The question here is which of 14 crystals that contain silicon has a density of 5.2 g/cm³, within 0.2 g/cm³. The density is calculated for one candidate at a time with revPBE in GPAW 26.7.0.

For all candidates the mean atomic mass is known in advance, as the following table shows.

\begin{tabular}{lrr}
\hline
candidate & structure & mean atomic mass (u) \\
\hline
ZnSiN2 & R3m & 30.4 \\
TiSi & Cmmm & 38.0 \\
CoPt2Si6 & I4/mmm & 68.6 \\
RuSi2 & fluorite & 52.4 \\
TiNiSi & half-Heusler & 44.9 \\
CoSi & P2\_13 & 43.5 \\
Zn2SiGeP4 & I-4 & 44.4 \\
Si3Ge & P-4m2 & 39.2 \\
Hf2ZnSi & P4/mmm & 112.6 \\
Si3Ge & P2/m & 39.2 \\
HfSiO4 & I4\_1/amd & 45.1 \\
Ni3Si & Cu3Au type & 51.0 \\
HfCo2Si2 & I4/mmm & 70.5 \\
Si3Ge & Imm2 & 39.2 \\
\hline
\end{tabular}

Among crystals that contain silicon, earlier results show that those with a higher mean atomic mass mostly have a higher density. This guides the choice of the next candidate.

Beginning with Si3Ge (P2/m), the workflow obtains a density of 3.0 g/cm³.

With the last result too low, RuSi2 is chosen next for its higher mean atomic mass of 52.4 u. Its calculation gives 5.6 g/cm³.

From the last two points, a linear estimate suggests a mean atomic mass of roughly 50.4 u. The candidate nearest to this is Ni3Si, with 51.0 u, and its result is 7.7 g/cm³.

Against the rule of thumb, the result for Ni3Si lies further from the target than before, so the mean atomic mass does not account for everything. The search proceeds. With the last result too high, Zn2SiGeP4 is chosen next for its lower mean atomic mass of 44.4 u. Its calculation gives 3.6 g/cm³.

The linear estimate from the last two results is a mean atomic mass of about 47.0 u. Among those left, HfSiO4 lies closest (45.1 u) and gives 6.6 g/cm³.

This is too high, so the next candidate should have a lower mean atomic mass. The choice is TiNiSi, whose mean atomic mass is 44.9 u, and it gives 5.1 g/cm³.

At 5.1 g/cm³, the value for TiNiSi satisfies the target of 5.2 g/cm³, so the search stops here after six runs.